Using SIESTA with PBEsol, several runs were made to find the share of S replaced by Te at which PbS (rock salt) has a Poisson's ratio of 0.254, allowing a difference of 0.001. It should be kept in mind that runs are possible only at 0, 25, 50, 75 and 100 %.

The search starts at 50 %, where the result is 0.260.

This is higher than the target. To see which direction helps, a second run is made at 75 %, with a result of 0.257.

Drawing a straight line through the last two results puts the target at about 100 %. The closest available setting is 100 %, and there the value is 0.254.

The result is within the tolerance, so the search is complete after three runs.